The search looked for a longitudinal speed of sound of 4.14 km/s, within 0.10 km/s, among 11 crystals that contain zirconium. Each candidate was calculated in turn in GPAW 26.7.0 at the PBE level. The following table lists the volume per atom of every candidate, as obtained in earlier calculations.

| candidate | structure | volume per atom (Å³) |
|---|---|---|
| Ba2ZrSnO6 | P4/mmm | 14.81 |
| ZrCoAs | half-Heusler | 16.57 |
| ZrWC | P3m1 | 14.45 |
| ZrO2 | P4_2/nmc | 11.46 |
| ZrCu2Ag | Heusler | 15.88 |
| ZrTiPb2O6 | P4/mmm | 13.59 |
| ZrW2Mo | P2/m | 17.10 |
| ZrTiN2 | P4/mmm | 10.97 |
| ZrTa2B6 | R-3m | 9.52 |
| ZrHf | WC type | 22.94 |
| ZrHfSi2 | P4/mmm | 19.44 |

The search was guided by a trend seen earlier for crystals that contain zirconium: where the volume per atom was larger, the longitudinal speed of sound was mostly lower.

First, ZrCoAs was taken, giving a longitudinal speed of sound of 5.91 km/s. A candidate with a larger volume per atom was needed because the result was too high. ZrHf, with 22.94 Å³, gave 4.08 km/s. With this result the crystal sought was found, and no further candidates were calculated.